The share of Ge replaced by Si at which the density of ZnGeN2 (P2_1/c) equals 5.6 g/cm³ within 0.1 g/cm³ is sought. Calculations are carried out with PBE in the unnamed plane-wave code. The available settings are limited to 0, 25, 50, 75 and 100 %, and no runs are possible at other values.

The first run is made at 50 % and gives 5.1 g/cm³.
The value obtained so far lies below the target. To determine the direction in which to proceed, a run at 0 % is added, and 5.6 g/cm³ is obtained.
The search therefore ends, the target of 5.6 g/cm³ having been reached within the tolerance after two runs.